Here the search runs over 11 films with (001) faces, seeking an ionisation energy of 7.6 eV within 0.2 eV. We compute one candidate at a time, with PBE in Quantum ESPRESSO 7.5. Earlier calculations give the following values of band gap for the candidates.

```
candidate,crystal structure,film,band gap (eV)
Ba2HfO4(001),I4/mmm,13.5 Å,2.662
YN(001),rock salt,7.4 Å,0.351
ZrHfO4(001),P2_1,15.8 Å,2.876
BiF3(001),Pnma,7.6 Å,4.425
Li2InCuP2(001),–,"7 Å, Li at the surface",0.649
NiWO4(001),P2/c,7.4 Å,0.479
ZrSiO4(001),I4_1/a,5.3 Å,4.044
TaAlO4(001),C2/m,12.4 Å,3.934
CrO2(001),P4_2/mnm,4.4 Å,0.525
Mg4ZnO5(001),Immm,22.6 Å,1.863
NaBr(001),rock salt,12.1 Å,4.168
```

The choice is guided by what earlier results show for films with (001) faces, namely that a larger band gap mostly comes with a higher ionisation energy. For the first candidate, Ba2HfO4(001), the calculation gives 3.6 eV. Since this falls short, we choose a candidate with a larger band gap, namely NaBr(001) (4.168 eV). Its result is 6.4 eV. That is too low, so next we take a crystal with a larger band gap: BiF3(001), whose band gap is 4.425 eV. It gives 7.7 eV. This result is within the tolerance of the target value, so the search stops, having needed three runs.